Which of 8 crystals that contain aluminium has an effective hole mass of 1.26 mₑ, within 0.06 mₑ? The effective hole mass is calculated with LDA in GPAW 26.7.0, one candidate at a time. The structures used here come from an earlier relaxation with r2SCAN.

From earlier calculations, the candidates have the following minimum direct gaps:

```json
[
  {"candidate": "YAlN2 (P3m1)", "minimum direct gap (eV)": 2.4},
  {"candidate": "Al3Sb2As (I-4m2)", "minimum direct gap (eV)": 0.9},
  {"candidate": "Al4Ga2As3P3 (Pm)", "minimum direct gap (eV)": 1.3},
  {"candidate": "AlTlCdTe4 (I-4)", "minimum direct gap (eV)": 0.6},
  {"candidate": "Al4AsP3 (Amm2)", "minimum direct gap (eV)": 1.4},
  {"candidate": "Al5GaN6 (P31m)", "minimum direct gap (eV)": 3.9},
  {"candidate": "Al2TeS2 (I4_1md)", "minimum direct gap (eV)": 2.7},
  {"candidate": "Al2InAsP2 (Cm)", "minimum direct gap (eV)": 1.6}
]
```

The choice of candidate rests on a trend from earlier results for crystals that contain aluminium. Those with a larger minimum direct gap mostly show a larger effective hole mass.

We start with AlTlCdTe4 and obtain 0.18 mₑ. The value falls short of the target. A crystal with a larger minimum direct gap is next, YAlN2 with 2.4 eV, and it gives 1.72 mₑ. Linear estimate for the minimum direct gap: about 1.9 eV. The nearest remaining candidate, Al2InAsP2 at 1.6 eV, gives 0.24 mₑ. Outcome of the search: no crystal found. The guiding rule, applied to the data collected, narrows the minimum direct gap of the wanted crystal to the range from 1.6 eV to 2.4 eV. No candidate left untried has a minimum direct gap inside it. Closest so far: YAlN2, at 1.72 mₑ.